### Share of Ni replaced by Co as a control on the distance to the site's neighbours of Ta2Ni (I4/mcm)

We ask at which share of Ni replaced by Co the distance to the site's neighbours of Ta2Ni (I4/mcm) reaches 2.5881 Å, within 0.0004 Å, and answer this with calculations using EAM in LAMMPS. We restrict the runs to 0, 6.25, 12.5 and 25 %, and no intermediate settings are computed.

At 6.25 %, the first calculation yields 2.5955 Å. We need a second point to find the direction, as the result is too high. At 25 %, the calculation yields 2.5965 Å. The direction of the last step is wrong. A run at 0 %, on the opposite side, gives 2.5880 Å. With this result inside the tolerance, the search concludes. Between the runs, an interpolation places the exact value of 2.5881 Å at about 0.08 %.